This section determines the biaxial strain in the (001) plane that gives Cu3AsS4 (Pmn2_1) a mean nearest-neighbour distance of 2.2891 Å, within 0.0010 Å, from PBE calculations in GPAW 26.7.0. The available settings are limited to -1, -0.5, 0, +0.5 and +1 %.

A first run at 0 % gives a value of 2.2922 Å.

We know that stretching a crystal usually moves its atoms apart. As the present value is too high, the search continues with −0.5 % and obtains 2.2872 Å.

The search ends without a match. The neighbouring settings −0.5 % and 0 % bracket the target of 2.2891 Å, yet both results lie outside the tolerance. −0.5 % comes closest, at 2.2872 Å, and a straight line between the two results crosses the target near −0.31 %.